It was to be determined at which strain along [1-100] under uniaxial stress the transverse strain of TiVCN (R3m) comes to 0.25 % within 0.05 %. Calculations were performed with VASP at the PBEsol level. Only the settings -2, -1, +1 and +2 % can be used for the runs.

The search was started at -2 %. The result was 0.48 %. A value that is too high has been obtained up to this point. Since a crystal that is stretched in one direction usually shrinks across it, the setting +1 % is selected next, and the result is -0.21 %.

A straight line through the last two runs reaches the target at about -1.0 %. The nearest available setting, -1 %, was used next and gave 0.25 %. This lies within the tolerance, and the search is ended.

All runs described above are listed in the table below in the order in which they were performed.

```
strain (%)  transverse strain (%)
-2                           0.48
1                           -0.21
-1                           0.25
```